## Biaxial strain in the (0001) plane as a control on the mean nearest-neighbour distance of ZrNbCN (R3m)

Which biaxial strain in the (0001) plane gives ZrNbCN (R3m) a mean nearest-neighbour distance of 2.273 Å, within 0.001 Å, is the question here, and calculations with PET-OMat-S in UPET settle it. We restrict the runs to -1, 0, +1 and +2 %, and no intermediate settings are computed.

A first run at -1 % returns 2.253 Å. The current result is too low, and stretching a crystal usually moves its atoms apart. The next run therefore uses 0 % and yields 2.262 Å. From the last two runs, a linear estimate gives about +1.2 %. The nearest setting we can use is +1 %, which yields 2.273 Å. This is within the tolerance of the target value, so the search ends.